## Locating a prescribed minimum direct gap among crystals that contain tantalum

This section reports on a search among 8 crystals that contain tantalum for one with a minimum direct gap of 2.836 eV, with a tolerance of 0.050 eV. Each candidate is calculated in turn with PW91 in Quantum ESPRESSO 7.5. The structures used here were relaxed beforehand with PBEsol.

The table below gives the known mean atomic mass for every candidate.

```json
[
  {"candidate": "Na2TaNbO6", "structure": "P4/mmm", "mean atomic mass (u)": 41.58},
  {"candidate": "Sr2TaBiO6", "structure": "Pmm2", "mean atomic mass (u)": 66.12},
  {"candidate": "K4TaInCl12", "structure": "R-3m", "mean atomic mass (u)": 48.75},
  {"candidate": "Ta2O5", "structure": "Cmmm", "mean atomic mass (u)": 63.13},
  {"candidate": "TaVO5", "structure": "I4mm", "mean atomic mass (u)": 44.56},
  {"candidate": "LiTaNbAgO6", "structure": "R3", "mean atomic mass (u)": 48.47},
  {"candidate": "K4ScTaCl12", "structure": "R-3m", "mean atomic mass (u)": 44.87},
  {"candidate": "MgTa2O6", "structure": "P4_2/mnm", "mean atomic mass (u)": 53.58}
]
```

For crystals that contain tantalum, a higher mean atomic mass has mostly been accompanied by a larger minimum direct gap in earlier results. This relation is used to direct the search.

The first candidate is K4TaInCl12, whose minimum direct gap comes out as 1.716 eV. The last result is too low, so a crystal with a higher mean atomic mass was taken next: Ta2O5, with a mean atomic mass of 63.13 u. It gave 2.860 eV. This crystal meets the requirement, and the search is accordingly closed.